This search sought the pressure giving HfTiMo2 (P2/m) a volume per atom of 16.069 Å³, within 0.030 Å³. All runs used PBEsol with GPAW. Runs were possible only at 0, 1.5, 3, 4.5 and 6 GPa.

The first run, at 0 GPa, gave 16.580 Å³. The value so far was too high. Since pressure lowers the volume per atom, the next run used 1.5 GPa, which gave 16.445 Å³. A linear estimate from the last two runs put the target near 5.7 GPa. The run at 6 GPa, the closest setting available, gave 16.067 Å³. That met the target of 16.069 Å³ within the tolerance, which closed the search.